The band gap is to be 2.57 eV, within 0.20 eV, for one of 15 crystals of three elements. Candidates are calculated singly with HSE06, using the unnamed code. For reference, earlier calculations provide the formation energy of every candidate:

```json
[
  {"candidate": "ScHfN2", "structure": "R-3m", "formation energy (eV/atom)": -1.997},
  {"candidate": "Ti4CN2", "structure": "I4/mmm", "formation energy (eV/atom)": -1.429},
  {"candidate": "MgTi2O5", "structure": "Cmcm", "formation energy (eV/atom)": -3.158},
  {"candidate": "VNi4Mo", "structure": "Pmmm", "formation energy (eV/atom)": -0.035},
  {"candidate": "CaMnF6", "structure": "Fm-3m", "formation energy (eV/atom)": -3.103},
  {"candidate": "InAgS2", "structure": "I-42d", "formation energy (eV/atom)": -0.565},
  {"candidate": "TaW2Mo3", "structure": "P4/mmm", "formation energy (eV/atom)": -0.114},
  {"candidate": "MgVO3", "structure": "Cmcm", "formation energy (eV/atom)": -2.787},
  {"candidate": "CuWO4", "structure": "P2/c", "formation energy (eV/atom)": -1.642},
  {"candidate": "GaCuO2", "structure": "R-3m", "formation energy (eV/atom)": -1.430},
  {"candidate": "Y3MgO", "structure": "Pm-3m", "formation energy (eV/atom)": -1.251},
  {"candidate": "MgHg3Te4", "structure": "P-43m", "formation energy (eV/atom)": -0.464},
  {"candidate": "ScAgS2", "structure": "P3m1", "formation energy (eV/atom)": -1.433},
  {"candidate": "CaGeO3", "structure": "R-3", "formation energy (eV/atom)": -2.302},
  {"candidate": "Sr3PbO4", "structure": "Pm-3m", "formation energy (eV/atom)": -2.296}
]
```

For crystals of three elements, earlier results show the band gap is mostly smaller where the formation energy is higher. That points the way.

1. We begin with InAgS2, which gives 1.52 eV.
2. Below target, so the next candidate has a lower formation energy. This is Y3MgO, at -1.251 eV/atom, giving 0.00 eV.
3. Y3MgO does not follow the rule of thumb: its result lies further from the target. Other factors besides the formation energy matter, and we continue. Since the value falls short of the target, we choose a lower formation energy: CaGeO3 (-2.302 eV/atom), which gives 5.83 eV.
4. A straight line through the last two results puts the target at a formation energy of about -1.714 eV/atom. Of those left, CuWO4 is nearest (-1.642 eV/atom) and gives 3.07 eV.
5. Linearly, the target corresponds to a formation energy of about -1.522 eV/atom. Among the remaining crystals, ScAgS2, with -1.433 eV/atom, is nearest. It gives 2.62 eV.

This crystal therefore meets the requirement, which ends the search.